Using VASP 6.6.1 with r2SCAN, we calculate the minimum direct gap of 11 crystals that contain germanium, one at a time, looking for a value of 4.674 eV within 0.200 eV. Each crystal structure was first relaxed with PBE, and the calculations were then performed on the relaxed structures. Each candidate is listed below together with its mean atomic mass, which is known in advance.

| candidate | mean atomic mass (u) |
|---|---|
| SiGe (R-3m) | 50.4 |
| GeSnSe2 (R3m) | 87.3 |
| SiGe4SnN8 (C2/m) | 39.2 |
| HfSiGe2O6 (P4/mmm) | 44.8 |
| ZrGeO4 (P2_1/m) | 38.0 |
| HfSiGe2O8 (P3) | 40.0 |
| Ge2SnTe3 (Cm) | 107.8 |
| Hf3GeO8 (Cm) | 61.3 |
| MgGeO3 (Cm) | 29.0 |
| SiGeO4 (Cc) | 27.5 |
| SiGe (Pm) | 50.4 |

In earlier results for crystals that contain germanium, crystals with a higher mean atomic mass have usually had a smaller minimum direct gap. The search makes use of this trend. First, SiGe (R-3m) is calculated, giving a minimum direct gap of 1.110 eV. To bring the value up, we pick a crystal with a lower mean atomic mass: SiGeO4, at 27.5 u. This gives 4.773 eV. That matches the target of 4.674 eV within the tolerance, and the search is complete after two runs.